Of 11 crystals of the Cu3Au type, the aim was to identify one with a minimum optical phonon frequency of 51 cm⁻¹, to within 4 cm⁻¹. The minimum optical phonon frequency was obtained with PBE in VASP, candidate by candidate.

The mean nearest-neighbour distance of each candidate was already known from earlier calculations and is listed below.

| candidate | mean nearest-neighbour distance (Å) |
|---|---|
| InCd3 | 3.240 |
| Ag3Hg | 2.992 |
| LiPt3 | 2.741 |
| MnCu3 | 2.620 |
| NiAg3 | 2.831 |
| Al3In | 3.007 |
| NbMo3 | 2.866 |
| Co3W | 2.541 |
| CrRh3 | 2.681 |
| NiCu3 | 2.545 |
| La3Tl | 3.594 |

For crystals of the Cu3Au type, a larger mean nearest-neighbour distance had mostly coincided with a lower minimum optical phonon frequency in earlier results, so candidates were selected with this in mind.

The first candidate was CrRh3, whose minimum optical phonon frequency came out as 160 cm⁻¹.

To bring the value down, the search moved to a larger mean nearest-neighbour distance: La3Tl, with 3.594 Å, gave 27 cm⁻¹.

The result was too low. A candidate with a smaller mean nearest-neighbour distance was therefore chosen, InCd3 at 3.240 Å, and it gave 53 cm⁻¹.

The search therefore ended with this crystal, which came within the tolerance of the target.